Which of 13 crystals of space group Cm has a volume per atom of 11.836 Å³, within 0.800 Å³? Calculations with PBEsol in the unnamed plane-wave code answer this, one candidate at a time. What is known in advance is the mean atomic mass of each candidate, set out below.

| candidate | mean atomic mass (u) |
|---|---|
| CdCu5O6 | 43.84 |
| Fe4CoNiPt2 | 91.40 |
| ZnCdHg4Te6 | 145.48 |
| La5YO9 | 61.83 |
| SiSn | 73.40 |
| Zn2CdTe2O | 85.73 |
| Sr5Mo5Si6 | 67.90 |
| Sc2AlIn3N6 | 45.45 |
| ScInN2 | 46.95 |
| Ta3WSi4Ge4 | 94.13 |
| Pb2Bi2Te5 | 163.37 |
| Ga3AlAs4 | 66.98 |
| WSiGe | 94.85 |

Earlier results for crystals of space group Cm show that those with a higher mean atomic mass mostly have a larger volume per atom as well, and this guides the choice among the candidates.

A first calculation, for Pb2Bi2Te5, gives 34.836 Å³.

Since the result exceeds the target, we turn to a lower mean atomic mass and take La5YO9, with 61.83 u, which gives 15.527 Å³.

The value is above the target, and the next candidate is therefore Sc2AlIn3N6, whose mean atomic mass of 45.45 u is lower. Its result is 14.103 Å³.

As the last result is too high, we move to CdCu5O6, whose mean atomic mass is lower at 43.84 u, and obtain 11.665 Å³.

The value lies within the tolerance, so this is the crystal the search was meant to find.